**Determination of the biaxial strain in the (10-10) plane at which CdHgS2 (P3m1) attains a target mean nearest-neighbour distance**

The aim is to find the biaxial strain in the (10-10) plane at which the mean nearest-neighbour distance of CdHgS2 (P3m1) equals 2.5254 Å to within 0.0010 Å. Calculations were performed with PBEsol in VASP. The computed settings are restricted to -3.6, -2.4, -1.2 and 0 %.

A first run was made at -3.6 %. It gives 2.5104 Å. It is known that stretching a crystal usually moves its atoms apart. As the value so far is too low, the next run used -2.4 % and yielded 2.5173 Å. Drawing a straight line through the last two points places the target at about -1.0 %. The run at -1.2 %, the nearest available setting, gives 2.5253 Å. This is within the tolerance, and the search ends after three runs.

The following table lists all runs in chronological order.

| strain (%) | mean nearest-neighbour distance (Å) |
|---|---|
| -3.6 | 2.5104 |
| -2.4 | 2.5173 |
| -1.2 | 2.5253 |